The goal here is to find the biaxial strain in the (0001) plane at which WMoS4 (P-6m2) has a minimum direct gap of 1.468 eV, within 0.008 eV. We answer this with r2SCAN+rVV10, using the unnamed plane-wave code. Keep in mind that the settings are fixed in advance. Only 0, +0.5, +1 and +1.5 % can be used.

At 0 %, the first run gives a value of 1.585 eV. The first run was made at an extreme setting, and the result was above the target. This leaves settings on one side only. We therefore try +0.5 % next and obtain 1.526 eV.

A straight line through the last two runs reaches the target at about +0.99 %. The nearest available setting is +1 %, which gives 1.470 eV. This is within the tolerance, so the search ends after three runs.